# Na2TaNbO6 (P4/mmm): determination of the strain along [100] under uniaxial stress that yields a specified density

The aim is to find the strain along [100] under uniaxial stress at which the density of Na2TaNbO6 (P4/mmm) reaches 5.60 g/cm³, within 0.01 g/cm³. This is determined by calculations with PET-OMat-S in UPET 0.3.1. Calculations are available only at -4.5, -3, -1.5 and 0 %.

The first run, at −1.5 %, gave 5.48 g/cm³. As the result is too low and stretching a crystal usually lowers its density, the search was moved accordingly. With −4.5 %, 5.60 g/cm³ was obtained. The target is thus reached at −4.5 %, with 5.60 g/cm³, after two runs.